We search 13 crystals that contain oxygen for one with a shear modulus of 60 GPa, within 2 GPa, and calculate the shear modulus with SevenNet-l3i5 in SevenNet 0.13.0 for one candidate at a time. Earlier calculations give the formation energy for each candidate, as the table lists.

| candidate | structure | formation energy (eV/atom) |
|---|---|---|
| KScSn2O6 | Amm2 | -1.937 |
| Zr2TiSiO8 | I-4m2 | -3.101 |
| Sr2TiGeO6 | Fm-3m | -2.697 |
| Na8NbGaO8 | C2/m | -1.553 |
| Ba3Mg2ZnB3O9F3 | R3 | -2.847 |
| Ca2Nb2O7 | Cmc2_1 | -2.833 |
| LiInO | P4/mmm | -1.129 |
| La2LuScO6 | P-6m2 | -3.514 |
| Sc6In2O | Fm-3m | -0.997 |
| In2CO | R-3m | 0.017 |
| Ba3TaPb2O9 | P4/mmm | -2.173 |
| CaZnCd2O4 | P3m1 | -1.531 |
| AuBiO3 | Ama2 | -0.687 |

Among crystals that contain oxygen, a higher formation energy mostly goes with a lower shear modulus, according to earlier results. The search uses this to pick candidates.

1. The first candidate is KScSn2O6, and its shear modulus comes out at 49 GPa.
2. The result is too low, so we move to a crystal with a lower formation energy: Sr2TiGeO6, with -2.697 eV/atom. It gives 101 GPa.
3. The linear estimate through the last two points is a formation energy of -2.098 eV/atom. The nearest candidate still open is Ba3TaPb2O9, with -2.173 eV/atom. The result is 59 GPa.

The result identifies this crystal as the one sought, which completes the search.